Search over share of Ga replaced by In for a set lattice parameter b in Ga5As3P2 (Imm2)

Runs with PBE+D3(BJ) in CP2K 2026.2 are used to pin down the share of Ga replaced by In at which the lattice parameter b of Ga5As3P2 (Imm2) equals 19.81 Å, to within 0.08 Å. We can run at 0, 40, 60, 80 and 100 % and at no other settings.

The first run, at 40 %, gives 20.38 Å. Too high so far. A second run at 60 % is needed to see which way to move. Result: 20.77 Å. On a straight line through the last two results, the target would lie at about 11 %. The nearest setting to hand is 0 %. It gives 19.81 Å. That is within the tolerance of the target, so the search stops here after three runs.

Summary of the runs, in chronological order:

| share replaced (%) | b (Å) |
|---|---|
| 40 | 20.38 |
| 60 | 20.77 |
| 0 | 19.81 |